At what biaxial strain in the (001) plane does the density of ZrHfSiGeO8 (I-4m2) come to 5.76 g/cm³, within 0.01 g/cm³? To answer this, we carried out PBE calculations with Quantum ESPRESSO. Only the settings 0, +1.2, +2.4 and +3.6 % are accessible in these calculations.

We started at 0 %, which gives 5.96 g/cm³. Our value is too high. We know that stretching a crystal usually lowers its density, so the next setting to try is +1.2 %, and it yields 5.86 g/cm³. Fitting a straight line to the last two points gives an estimate of about +2.4 %. The next run is at the nearest available setting, +2.4 %, and gives 5.76 g/cm³. This is within the tolerance, so the search is complete.